For GaP (zinc blende) I look for the share of Ga replaced by Al at which the density comes to 3.174 g/cm³, within 0.080 g/cm³, using optB88-vdW calculations in CP2K 2026.2. The runs I have available cover 0, 25, 50, 75 and 100 % and nothing in between.

I begin at 75 %, which gives 2.731 g/cm³. Too low, then. I do not yet know which way to move, so I try 100 %, which gives 2.313 g/cm³.

If the value changed linearly, the target would be reached at about 49 %. The closest available setting is 50 %. It gives 3.144 g/cm³. This is close enough to the target of 3.174 g/cm³, and the search ends after three runs.